Among 11 crystals that contain scandium I want to find one with a formation energy of -0.73 eV/atom, within 0.10 eV/atom. The formation energy is computed with WC in GPAW 26.7.0 for one candidate after another. Here is the mean nearest-neighbour distance of each candidate, as found in earlier calculations.

| candidate | mean nearest-neighbour distance (Å) |
|---|---|
| ScAgS2 (P3m1) | 2.4800 |
| ScGaO3 (P6_3/mmc) | 1.9843 |
| ScN (P6_3/mmc) | 2.1310 |
| ScAlGa2N4 (P3m1) | 1.9587 |
| LiSc2Co (Heusler) | 2.7543 |
| ScGaO3 (R-3c) | 1.9861 |
| ScTaO4 (I-4m2) | 1.9911 |
| ScAuSn (half-Heusler) | 2.7835 |
| ScPdAs (half-Heusler) | 2.6263 |
| ScGa2InO6 (P-6m2) | 1.9951 |
| LaScO3 (P3m1) | 2.1793 |

Earlier results for crystals that contain scandium show that those with a larger mean nearest-neighbour distance mostly have a higher formation energy. I use this to guide my choice.

I start with ScAgS2, whose formation energy comes out at -1.26 eV/atom. The value falls short, so I look for a larger mean nearest-neighbour distance and pick ScPdAs, at 2.6263 Å. Its result is -1.07 eV/atom. Since the value lies below the target, I choose a crystal with a larger mean nearest-neighbour distance. This is LiSc2Co (2.7543 Å), which gives -0.16 eV/atom. After three runs, I have to stop the search here. From the results so far and the rule that guided it, the crystal I want should have a mean nearest-neighbour distance between 2.6263 Å and 2.7543 Å, but none of the candidates I have not yet tried falls in that range. The closest I came was ScPdAs, with -1.07 eV/atom.